## Setting pressure so that ScAl2InO6 (P-3m1) has the wanted minimum direct gap

We look for the pressure that brings the minimum direct gap of ScAl2InO6 (P-3m1) to 3.38 eV, within 0.01 eV, calculating each setting with PBEsol in VASP. Only the settings 0, 3, 6 and 9 GPa are available, so the search is limited to these values.

The first run, at 0 GPa, gives 3.09 eV. The value from the first run, made at the extreme setting, is too low. With only one direction left, we take 6 GPa next. The result is 3.29 eV.

The linear estimate from the last two runs puts the target near 8.7 GPa. We run at 9 GPa, the closest setting available, and get 3.38 eV. The result matches the target within the tolerance, so we stop here.